The electronic permittivity of Li2VCuS4 (P-42m) as a function of biaxial strain in the (110) plane

The aim is to find, by calculation with PBEsol in VASP, the biaxial strain in the (110) plane for which the electronic permittivity of Li2VCuS4 (P-42m) equals 4.304 within 0.004. Calculations are available at -1, 0, +1 and +2 % and at no other settings.

The first run, at 0 %, gives 4.271.

This is too low. Since a single run does not show in which direction to move, a second run is made at +1 %. It gives 4.243.

According to a straight line through the two most recent results, the target lies at about −1.2 %. Since the nearest setting available is −1 %, the next run is made there and gives 4.306.

Since this falls within the tolerance, the search is complete.